# The pressure at which LiNbSe3 (R-3c) reaches a given lattice parameter a

The question here is what pressure brings the lattice parameter a of LiNbSe3 (R-3c) to 6.664 Å, within 0.004 Å. Runs with PBEsol in VASP are used to find it. Within this data set, results can only be looked up at 0, 1, 2 and 4 GPa.

The first run, at 0 GPa, gives 6.750 Å. Because pressure usually shortens the lattice parameters, a value that is too high tells us which side to search next. The next setting is 1 GPa, with a result of 6.726 Å. A linear estimate from the last two runs gives about 3.6 GPa. The next run is therefore at 4 GPa, the nearest available setting, and the result is 6.666 Å. The result is within the tolerance, so the search stops here.